# Strain along [001] under uniaxial stress required for a target volume per atom in InP (zinc blende)

This record addresses the following question: at which strain along [001] under uniaxial stress does the volume per atom of InP (zinc blende) reach 25.43 Å³, within 0.01 Å³? The answer is determined by calculations with PBEsol in Quantum ESPRESSO 7.5. Results exist for the settings 0, +0.8, +1.6 and +2.4 % only. Intermediate settings were not computed.

The first run, at +0.8 %, gives 25.49 Å³. As stretching a crystal usually gives it more volume, and the value obtained so far was too high, the search continued with 0 %. The result was 25.43 Å³. With this result the target of 25.43 Å³ is met within the tolerance, and the search ends.